The target is an ionisation energy of 6.707 eV for ZnSiS3 (Cc), within 0.010 eV. The setting to vary is the thickness of a film with (010) faces. Each run uses HSE06@PBE in GPAW 26.7.0. Before these calculations, the structures were relaxed with PBEsol. The available settings are 5.6, 11.1, 16.7 and 22.2 Å, and no others.

The first run is at 5.6 Å. It gives 7.130 eV. The first run sat at an end of the range. Its value was too high. So only the settings on one side are left. We try 16.7 Å next and get 6.688 eV. The results at 5.6 Å and 16.7 Å bracket the target. The next run is at 11.1 Å, which lies in between. It gives 6.713 eV. This is within the tolerance of the target value. We stop here after three runs.

All runs described above are listed here in order.

```
thickness (Å)  ionisation energy (eV)
5.6                             7.130
16.7                            6.688
11.1                            6.713
```